Finding the strain along [100] under uniaxial stress that gives HfTi3Si4 (P2_1/m) the wanted mean nearest-neighbour distance

At which strain along [100] under uniaxial stress does the mean nearest-neighbour distance of HfTi3Si4 (P2_1/m) come to 2.491 Å, within 0.001 Å? We answer this with r2SCAN calculations in VASP. The settings we can compute are limited to -2.25, -1.5, -0.75 and 0 %.

The starting point is -0.75 %, with a result of 2.497 Å. So far the result is too high. We know that stretching a crystal usually moves its atoms apart, and that points the search toward -2.25 %. The run with -2.25 % gave 2.485 Å. A straight line through the last two runs reaches the target at about -1.50 %. The nearest available setting is -1.5 %, which gives 2.491 Å. This meets the target of 2.491 Å within the tolerance, so no further runs are needed.

Here is a summary of all the runs above, listed in the order we ran them.

| strain (%) | mean nearest-neighbour distance (Å) |
|---|---|
| -0.75 | 2.497 |
| -2.25 | 2.485 |
| -1.5 | 2.491 |